**Which of the crystals of space group Amm2 that contain platinum has the wanted bulk modulus**

The question was which of these 8 crystals of space group Amm2 that contain platinum has a bulk modulus of 100.57 GPa, give or take 5.00 GPa. I ran the candidates one by one with PBEsol in the unnamed code.

Here is the mean nearest-neighbour distance of each candidate from earlier calculations.

<table>
<tr><th>candidate</th><th>mean nearest-neighbour distance (Å)</th></tr>
<tr><td>AgAu2Pt3</td><td>2.767</td></tr>
<tr><td>Ni2Pd3PtSi3</td><td>2.356</td></tr>
<tr><td>Cs2PtI3Cl</td><td>2.787</td></tr>
<tr><td>Ni3Pd2PtSi3</td><td>2.345</td></tr>
<tr><td>Al3NiCuPt</td><td>2.523</td></tr>
<tr><td>Th2Al5Pt</td><td>2.779</td></tr>
<tr><td>Pd5PtSi3</td><td>2.444</td></tr>
<tr><td>Al4CoNiPt2</td><td>2.510</td></tr>
</table>

For crystals of space group Amm2 that contain platinum, earlier results show a clear trend. A larger mean nearest-neighbour distance usually means a lower bulk modulus. So I picked candidates with that in mind.

The first candidate was Al4CoNiPt2. Its bulk modulus came out at 181.03 GPa. That is too high, so I picked a crystal with a larger mean nearest-neighbour distance: AgAu2Pt3, at 2.767 Å. It gave 216.37 GPa. The rule of thumb failed for AgAu2Pt3. Its result moved away from the target, so mean nearest-neighbour distance doesn't decide everything. The search went on. With the result above the target, Cs2PtI3Cl follows, having a mean nearest-neighbour distance of 2.787 Å, which is larger. Its result is 8.67 GPa. Too low. Next was Th2Al5Pt, with a smaller mean nearest-neighbour distance of 2.779 Å. The result was 101.68 GPa. This one fits, so I stopped here.